Which of the 8 crystals that contain sulfur has a band gap of 2.43 eV? A result within 0.09 eV is accepted, and the band gap is obtained for each candidate separately from PBE+D3(BJ) calculations in Quantum ESPRESSO. The geometries were taken from an earlier relaxation carried out with LDA.

The search is guided by the mean atomic mass, which is known for each candidate and given in the table below.

| candidate | mean atomic mass (u) |
|---|---|
| ZnS (P6_3mc) | 48.72 |
| SnS2 (I-42d) | 60.94 |
| CdHgTeS (P3m1) | 118.16 |
| NaBiS2 (I4_1/amd) | 74.02 |
| Tl2Cu2Se3S (C2) | 100.60 |
| GaInS3 (Cm) | 56.14 |
| CdS (P6_3mc) | 72.23 |
| GeS2 (I-42d) | 45.58 |

For crystals that contain sulfur, earlier results indicate that the band gap is mostly smaller where the mean atomic mass is higher. This trend is used in choosing the next candidate.

1. The first candidate chosen is Tl2Cu2Se3S. Its band gap is calculated as 0.00 eV.
2. Since the result falls short of the target, the next candidate should have a lower mean atomic mass. ZnS is chosen (48.72 u), and 2.37 eV is obtained.

This result is within the tolerance of the target, so the search among the crystals is complete.